Problem: which of 11 crystals that contain nitrogen has a formation energy of -1.2722 eV/atom, within 0.0800 eV/atom? The formation energy is calculated with RPA@r2SCAN in VASP 6.6.1, one candidate at a time. The geometries come from an earlier relaxation with r2SCAN+rVV10.

The mean atomic mass is already known for each candidate and is listed below.

| candidate | structure | mean atomic mass (u) |
|---|---|---|
| GaB5N6 | P-62m | 17.3 |
| AlBN2 | P-6m2 | 16.5 |
| B6P5N | P-62m | 19.5 |
| Ga2PN | Amm2 | 46.1 |
| BN | P-6m2 | 12.4 |
| Al2PN | Amm2 | 24.7 |
| BN | zinc blende | 12.4 |
| InBN2 | P-6m2 | 38.4 |
| BN | NiAs type | 12.4 |
| B2PN | Amm2 | 16.7 |
| GaBN2 | P-6m2 | 27.1 |

The choice is guided by earlier results for crystals that contain nitrogen: in these, a higher mean atomic mass mostly comes with a higher formation energy.

We start with B2PN. The result is -0.2520 eV/atom.

Too high. Next is a crystal with a lower mean atomic mass, namely BN (P-6m2) (12.4 u), which gives -1.2965 eV/atom.

The result is within the tolerance, so this is the crystal that was looked for.